### Screening crystals that contain antimony by band gap

For 13 crystals that contain antimony, PBE0@PBE calculations in GPAW determine the band gap one crystal at a time until one matches 1.578 eV within 0.060 eV. A prior relaxation with PBEsol provides the crystal structures for these calculations.

The following table gives the known mean atomic mass for all candidates.

| candidate | structure | mean atomic mass (u) |
|---|---|---|
| Na2Sb2TeSe3 | Pm | 81.75 |
| Al5Sb2As2P | Cm | 55.92 |
| B2SbP | R3m | 43.59 |
| AlGa4Sb5 | I-4 | 91.47 |
| Al6Sb3AsP2 | Cm | 55.34 |
| Al4SbP3 | P-43m | 40.33 |
| ZnSb | Pbca | 93.57 |
| BaCdSbF | P4/nmm | 97.62 |
| Na6BiSbO8 | P2 | 37.29 |
| LiMg14SbO16 | P4/mmm | 22.65 |
| AlSb | zinc blende | 74.37 |
| AlIn3Sb4 | Pmm2 | 107.31 |
| Ca6SbPN2 | P4/mmm | 42.12 |

For crystals that contain antimony, earlier results link a higher mean atomic mass to a smaller band gap in most cases, and the choice of the next candidate follows this trend.

For Na2Sb2TeSe3, the first candidate, the calculation yields 1.783 eV.

Since the value is too high, we move to a higher mean atomic mass and calculate AlGa4Sb5 (91.47 u), which yields 1.534 eV.

That matches the target of 1.578 eV within the tolerance, and the search ends after two runs.